# The effective electron mass of crystals that contain platinum: a search for a target value

We have 9 crystals that contain platinum. We want one with an effective electron mass of 0.55 mₑ, give or take 0.03 mₑ. Each candidate is calculated in turn, using PBEsol in SIESTA. A note on structures. These were relaxed with PBE before the calculations here. Before we start, here is the minimum direct gap of each candidate, taken from earlier calculations.

| candidate | structure | minimum direct gap (eV) |
|---|---|---|
| Ti3Pt3SiGe2 | P3m1 | 1.335 |
| CaMgPt3O8 | R3m | 1.283 |
| Ti2AlPt2P | R3m | 0.650 |
| Zr2Pt2SiGe | R3m | 1.588 |
| Cs2PtI3Cl3 | R3m | 1.137 |
| ZrPt2SnS8 | C2/m | 0.792 |
| HfPt2SnS8 | C2/m | 0.851 |
| CaZnPt3O8 | R3m | 1.333 |
| TiPt2SnS8 | C2/m | 0.636 |

We can use a trend seen in crystals that contain platinum. Those with a larger minimum direct gap mostly have a larger effective electron mass.

We start with CaMgPt3O8. The result is 1.13 mₑ. Above the target, so the next candidate should have a smaller minimum direct gap. Ti2AlPt2P, at 0.650 eV, gives 0.55 mₑ. This crystal is the one we were looking for.